### Screening single layers for a chosen electron affinity

Our goal is to find, among 12 single layers, a crystal with an electron affinity of 4.278 eV, to within 0.100 eV. The electron affinity is calculated with PBE+D3(BJ) in ABINIT, one candidate at a time.

Here is the band gap for each candidate, known from earlier calculations:

| candidate | band gap (eV) |
|---|---|
| LiBiBr4 | 2.54 |
| Bi2TeSe2 | 1.18 |
| SnO | 2.58 |
| Sb2S3 | 0.75 |
| SnSe2 | 0.73 |
| GaSe | 2.04 |
| Sb2Te2Se | 0.68 |
| Li2TeO3 | 3.84 |
| GaGeTe | 0.90 |
| PbI2 | 2.59 |
| ZnCdCl4 | 4.08 |
| MgCl2 | 6.08 |

Among single layers, earlier results show that a larger band gap mostly comes with a smaller electron affinity. This guides which candidate we try next.

First up is GaGeTe, with an electron affinity of 4.130 eV.

As the result falls short of the target, Sb2Te2Se, with a smaller band gap of 0.68 eV, is calculated next and gives 4.214 eV.

This is the crystal we were looking for, so the search ends here.